Using rVV10 in the unnamed code, I calculate the energy above the bulk of one candidate at a time until one of 11 sheets that contain molybdenum reaches 0.685 J/m², within 0.003 J/m².

The table shows the layer spacing of the candidates, taken from earlier calculations.

```
candidate	form	layer spacing (Å)
Mo2SeS3	2 layers	6.3276
WMoTe4	4 layers	7.1237
NbMoS4	2 layers	6.0711
TaMoSe4	3 layers	6.4438
Nb2W2MoS10	2 layers	6.0916
VMoO5	2 layers	4.3974
TaMo3Se8	2 layers	6.4594
MoS2	3 layers	6.1869
PtMoSeS3	2 layers	6.3271
ZnMoO4	2 layers	6.3655
TaWMoS6	2 layers	6.1042
```

Earlier results for sheets that contain molybdenum show that those with a larger layer spacing mostly have a lower energy above the bulk. I use this to guide my choice.

The first candidate is Nb2W2MoS10. Its energy above the bulk comes out as 0.508 J/m². To bring the value up, I go to a crystal with a smaller layer spacing: VMoO5 (4.3974 Å). It gives 0.684 J/m². That matches the target of 0.685 J/m², and I stop after two runs.